The goal was to find, among 13 crystals that contain lead, a crystal with a formation energy of −0.4653 eV/atom, give or take 0.1000 eV/atom. Candidates were calculated one by one with WC in SIESTA 5.4.2. Previous calculations supplied the starting point, namely the volume per atom of each candidate, listed here.

| candidate | structure | volume per atom (Å³) |
|---|---|---|
| BaPb3 | R-3m | 33.013 |
| BaNaRePbO6 | F-43m | 13.849 |
| Ti2CdPb | Pmmm | 19.224 |
| ZrSnPb2O6 | Pmm2 | 14.290 |
| HfTiPb2O6 | R3m | 13.097 |
| BaHf2PbO6 | P4/mmm | 14.128 |
| Zn3PbTe4 | P-43m | 32.048 |
| TaRuGePbO6 | F-43m | 12.389 |
| SrZr2PbO6 | I-42m | 13.926 |
| KPb3 | R-3m | 32.025 |
| ZrTi2Pb3O9 | Pmm2 | 13.245 |
| Li2HgPb | P6_3/mmc | 22.579 |
| Pb2SeS | R-3m | 27.550 |

The choice of candidates drew on a pattern seen earlier in crystals that contain lead: where the volume per atom was larger, the formation energy was mostly higher as well.

The search began with BaHf2PbO6, which gave −3.2153 eV/atom.

That was too low, so the next candidate had a larger volume per atom: BaPb3, with 33.013 Å³. It gave −0.4656 eV/atom.

This was the crystal in question, since its value lay within the tolerance of the target.